Which of 11 films with (001) faces that contain platinum has a work function of 4.74 eV, within 0.05 eV? Calculations with PBE in GPAW answer this, one candidate at a time.

The table below gives the mean nearest-neighbour distance of every candidate, taken from earlier calculations.

```json
[
  {"candidate": "PtGe(001)", "crystal structure": "Pnma", "film": "12.3 Å", "mean nearest-neighbour distance (Å)": 2.511},
  {"candidate": "PtRuSiGe(001)", "crystal structure": "P2_1", "film": "9.9 Å", "mean nearest-neighbour distance (Å)": 2.400},
  {"candidate": "Au3Pt2(001)", "crystal structure": "–", "film": "10 Å, Pt at the surface", "mean nearest-neighbour distance (Å)": 2.867},
  {"candidate": "PtSi(001)", "crystal structure": "Pnma", "film": "9.0 Å", "mean nearest-neighbour distance (Å)": 2.422},
  {"candidate": "V3Ni2Pt4(001)", "crystal structure": "–", "film": "13 Å, Ni at the surface", "mean nearest-neighbour distance (Å)": 2.613},
  {"candidate": "AlPt(001)", "crystal structure": "P2_13", "film": "9.8 Å", "mean nearest-neighbour distance (Å)": 2.565},
  {"candidate": "Pt(001)", "crystal structure": "fcc", "film": "15.9 Å", "mean nearest-neighbour distance (Å)": 2.787},
  {"candidate": "VPt2(001)", "crystal structure": "–", "film": "13 Å, Pt at the surface", "mean nearest-neighbour distance (Å)": 2.705},
  {"candidate": "Al2CuAgPt(001)", "crystal structure": "–", "film": "9 Å, Pt at the surface", "mean nearest-neighbour distance (Å)": 2.511},
  {"candidate": "TiAl3Pt(001)", "crystal structure": "–", "film": "10 Å, Pt at the surface", "mean nearest-neighbour distance (Å)": 2.621},
  {"candidate": "BaPtGe(001)", "crystal structure": "P2_13", "film": "10.3 Å", "mean nearest-neighbour distance (Å)": 2.677}
]
```

The candidates are chosen with a rule drawn from earlier results for films with (001) faces that contain platinum, in which those with a larger mean nearest-neighbour distance have mostly shown a larger work function. We begin with VPt2(001), for which the calculation gives 5.21 eV. Since the result exceeds the target, we turn to a smaller mean nearest-neighbour distance and take V3Ni2Pt4(001), with 2.613 Å, which gives 4.71 eV. With this value inside the tolerance, the crystal in question has been found.